We sought the biaxial strain in the (001) plane at which the mean nearest-neighbour distance of SrO2 (Cmcm) reached 1.805 Å to within 0.002 Å, using PBEsol calculations in the unnamed code. The search was limited to the settings for which runs were possible, namely -1, 0, +1 and +2 %.

A first run at 0 % gave 1.817 Å.

Because stretching a crystal usually moves its atoms apart, and the value so far was too high, we moved to -1 %. It gave 1.805 Å. This was within the tolerance, and the search ended after two runs.